The goal is to find which of 12 crystals of 5 elements has a volume per atom of 12.18 Å³, within 0.30 Å³. The volume per atom is calculated with PET-MAD-S 1.6 in UPET, one candidate at a time. The mean atomic mass does not need to be calculated. The table lists it for every candidate.

```
candidate                  mean atomic mass (u)
Ba4Mg2In2SiGe3 (Fmm2)                     89.46
Cs2InAgCl4F2 (I4/mmm)                     66.83
BaAg2GeSe3S (Cm)                          86.83
Al3In3Sb2AsP3 (Aem2)                      69.73
CsK3Ag2BiSb (Pm)                          99.59
Mg3CdTeSeS2 (Pmm2)                        57.00
BaNa2MgP2O8 (P-3)                         28.40
BaNaGaIn2P4 (P-42m)                       64.84
Mg4Ga2Ag2Se7S (Pm)                        64.83
Zn3Sn2PbAs5P (I2_12_12_1)                 87.20
Al2Ga4SbAs3P2 (Cm)                        61.78
Be2SiSnSb3As (P1)                         75.63
```

Among crystals of 5 elements, a higher mean atomic mass mostly goes with a larger volume per atom. This is known from earlier results. It helps us choose the next candidate.

The search begins with Zn3Sn2PbAs5P. Its volume per atom is 25.29 Å³. This result is too high. So the next candidate should have a lower mean atomic mass. I chose Mg3CdTeSeS2, with a mean atomic mass of 57.00 u. It gives 26.65 Å³. The result for Mg3CdTeSeS2 moved away from the target, against the rule of thumb. So the mean atomic mass is not all that counts. The search continues. Since the value is too high, the search moves to a lower mean atomic mass. The next candidate is BaNa2MgP2O8, with 28.40 u. It gives 12.10 Å³. This crystal meets the target. No further candidates need to be checked.